### The bulk modulus of crystals that contain palladium and the search for a target value

Which of 8 crystals that contain palladium has a bulk modulus of 175.2 GPa, within 5.0 GPa? To answer this, candidates are calculated one after another with PBEsol in VASP. The table below lists the formation energy of every candidate, taken from earlier calculations.

```
candidate	structure	formation energy (eV/atom)
Pd3Pt	Cu3Au type	-0.022
GaAuPdSb	P3m1	-0.310
PdGe2	fluorite	-0.248
Mn3Pd	Cu3Au type	0.140
PdPtSi	I-4m2	-0.725
LiPd2Sn	Heusler	-0.664
K2PdCl4	P4/mmm	-1.419
AlPd	P2_13	-0.937
```

Among crystals that contain palladium, a higher formation energy has mostly come with a higher bulk modulus in earlier results. The search used this to decide which candidate to try.

For the first candidate, GaAuPdSb, the result is 113.2 GPa.

Because this is too low, we move to a higher formation energy and calculate Mn3Pd, whose formation energy is 0.140 eV/atom. This gives 272.0 GPa.

A straight line through the last two results suggests a formation energy near -0.134 eV/atom. Of those remaining, Pd3Pt (-0.022 eV/atom) is closest, and it gives 227.2 GPa.

A straight line through the last two results puts the target at a formation energy of about -0.210 eV/atom. Of the remaining candidates, PdGe2 comes nearest (-0.248 eV/atom), and it gives 114.8 GPa.

From the results so far and the rule that guided the search, the wanted crystal should have a formation energy between -0.248 eV/atom and -0.022 eV/atom. None of the untried candidates lies in this range. The closest result was that of Pd3Pt, with 227.2 GPa.